Searching crystals that contain lead for a given minimum direct gap

Which of 9 crystals that contain lead has a minimum direct gap of 2.7 eV, within 0.1 eV? The minimum direct gap is calculated with PBE in GPAW, one candidate at a time. The crystal structures were relaxed beforehand with r2SCAN.

The table lists the known mean atomic mass for each candidate.

\begin{tabular}{lrr}
\hline
candidate & structure & mean atomic mass (u) \\
\hline
SnPbI2F2 & P4mm & 103.0 \\
NbInPb2O6 & P4/mmm & 71.8 \\
SnPb2Te2Se & Cm & 144.5 \\
SnPbBr2F2 & P4mm & 87.3 \\
Sr3HfPb2O9 & Cmmm & 66.6 \\
TiSnPb2O6 & P4/mmm & 67.7 \\
PbS & P6\_3mc & 119.6 \\
ZrAl2PbO6 & P4/mmm & 44.8 \\
SrSn2PbO6 & P4/mmm & 62.8 \\
\hline
\end{tabular}

Earlier results for crystals that contain lead suggest that a higher mean atomic mass usually comes with a smaller minimum direct gap. The search uses this.

TiSnPb2O6 comes first. Its minimum direct gap is 1.8 eV.

The result falls short of the target, so a crystal with a lower mean atomic mass follows. ZrAl2PbO6, with 44.8 u, gives 2.7 eV.

A match. Search finished after two runs.